Reaching a target uniaxial stress for Sr2ZrSnO6 (I4/m) by adjusting the strain along [001] under uniaxial stress

We want the uniaxial stress of Sr2ZrSnO6 (I4/m) to equal −5.2 GPa, within 0.5 GPa. The setting we vary is the strain along [001] under uniaxial stress. Each run is a rigid-ion Morse calculation in LAMMPS 22 Jul 2025. Only the following settings can be chosen for a run: -1.6, -0.8, +0.8 and +1.6 %.

Our starting point is −0.8 %. There the calculation gives −2.4 GPa. The current value is too high. Here the physics helps, since more stretching needs more tensile stress. The next setting is therefore −1.6 %. It gives −5.1 GPa. We have hit the target within the tolerance. The search is over.